The search covers 10 crystals that contain sulfur and looks for an effective hole mass of 0.56 mₑ ± 0.02 mₑ. Each candidate gets its own TASK calculation in VASP. A prior relaxation with PBEsol supplies the structures used here.

From earlier calculations, the candidates have the following minimum direct gaps:

```
candidate,minimum direct gap (eV)
GaCuS2 (I-42d),1.93
AgGaS2 (I-42d),2.30
Cd5Te2Se2S (R3m),1.39
CsNbS3 (Amm2),2.16
NaGaS2 (I-42d),4.62
LiAgS (half-Heusler),1.77
Zn5Te2Se2S (R3m),1.84
ZnHgSeS (P3m1),1.33
GaAuS2 (I-42d),0.91
RbNbS3 (Amm2),1.56
```

The choice follows a trend seen in earlier results for crystals that contain sulfur. Those with a larger minimum direct gap mostly have a larger effective hole mass.

1. The candidate GaAuS2 goes first and gives 0.37 mₑ.
2. The value is too low. Next comes Zn5Te2Se2S, with a larger minimum direct gap of 1.84 eV, and it gives 0.32 mₑ.
3. For Zn5Te2Se2S, the value moves the wrong way. The minimum direct gap alone does not settle the outcome. Since the value is too low, we choose AgGaS2, whose minimum direct gap is larger at 2.30 eV. Its result is 0.65 mₑ.
4. The linear estimate from the last two results is a minimum direct gap of about 2.17 eV. The nearest remaining candidate is CsNbS3, at 2.16 eV, which gives 0.85 mₑ.
5. Against the rule of thumb, CsNbS3 lands further from the target. The minimum direct gap is clearly not the only factor. Since the value is too high, we choose GaCuS2, whose minimum direct gap is smaller at 1.93 eV. Its result is 0.57 mₑ.

This is the crystal sought. The search takes five runs in all.